The task is to find the strain along [111] under uniaxial stress that brings the mean nearest-neighbour distance of AlN (rock salt) to 2.029 Å within 0.001 Å. To this end, calculations were performed with PBE+D3 in VASP. Calculations can be carried out only at the following settings: -1, 0, +1 and +2 %.

The initial run was made at 0 % and produced 2.023 Å. The value obtained so far is too low. Since stretching a crystal usually moves its atoms apart, the next run was made at +2 %, which gives 2.035 Å. A straight line through the last two runs reaches the target at about +1.0 %. The nearest available setting is +1 %, which gave 2.029 Å. This value agrees with the target of 2.029 Å within the tolerance, and the search ends here.